## Finding the strain along [001] under uniaxial stress that gives Al2In4SbP5 (Pm) a target band gap

This section finds the strain along [001] under uniaxial stress that gives Al2In4SbP5 (Pm) a band gap of 1.130 eV. The tolerance is 0.005 eV. HSE06@PBE calculations in GPAW are used. All structures had first been relaxed using PBEsol. Calculations can be done at -4.5, -3, -1.5 and 0 % only.

The first run, at -3 %, gives 1.117 eV. The result falls short of the target. With one point the direction is unknown, so we try -1.5 %, which gives 1.061 eV. The step increased the distance to the target. A run at -4.5 %, in the other direction, gives 1.141 eV. The target of 1.130 eV lies between the results for -4.5 % and -3 %, which are neighbouring settings. Neither result is within the tolerance. The closest is -4.5 %, with 1.141 eV. A straight line between the two results reaches the target at about -3.8 %.